A density of 4.959 g/cm³, within 0.300 g/cm³, is sought among 8 crystals of three elements. Candidates are calculated one after another with PBEsol in GPAW. The mean atomic mass of each candidate is already known. It is listed below.

```
candidate,mean atomic mass (u)
ZrPt6Si6 (P6/mmm),110.0
K2AgP (Cmcm),54.3
KMo3S3 (P6_3/m),60.4
Fe2SeS (Pmc2_1),55.7
Hg2SeS (Cm),128.1
HfWN2 (P3m1),97.6
SrNiGe3 (I4mm),72.8
La2In8Rh (P4/mmm),118.1
```

For crystals of three elements, earlier results link a higher mean atomic mass with a higher density in most cases. The choice of the next candidate followed this rule.

1. The search starts with ZrPt6Si6. The result is 11.882 g/cm³.
2. The value is too high. The search moves to a lower mean atomic mass. K2AgP, with 54.3 u, gives 3.299 g/cm³.
3. A straight line through the two latest results points to a mean atomic mass near 65.1 u. KMo3S3 has a mean atomic mass of 60.4 u, the closest among those left. The result is 4.851 g/cm³.

This crystal is therefore the one sought.